# Matching a prescribed formation energy within crystals that contain tantalum

Which of 9 crystals that contain tantalum has a formation energy of -0.622 eV/atom, to within 0.030 eV/atom? The formation energy is obtained candidate by candidate from PET-OMat-S calculations in UPET.

The mean nearest-neighbour distance of every candidate is known from earlier calculations and is given in the following table.

```
candidate            mean nearest-neighbour distance (Å)
TiTaVSi3 (Imm2)                                   2.4899
TaW2Si3Ge3 (I4mm)                                 2.6684
Ta4Nb3C7 (R3m)                                    2.2337
TaC (NiAs type)                                   2.2812
TaBrN (Cmmm)                                      2.2497
Ti2Ta2Co5Ni (P4mm)                                2.5629
TaCuAg2Te2S2 (Cmm2)                               2.4549
TaNb4C2N3 (P-6m2)                                 2.2457
Sr2TaGaN4 (P4mm)                                  2.1032
```

Earlier results for crystals that contain tantalum show that those with a larger mean nearest-neighbour distance mostly have a higher formation energy. This trend guides the choice of candidates. The first candidate is TiTaVSi3, with a formation energy of -0.168 eV/atom. This is too high, so a crystal with a smaller mean nearest-neighbour distance is taken next: Ta4Nb3C7, whose mean nearest-neighbour distance is 2.2337 Å. It gives -0.592 eV/atom. The result matches the target of -0.622 eV/atom within the tolerance, so this is the crystal that was looked for.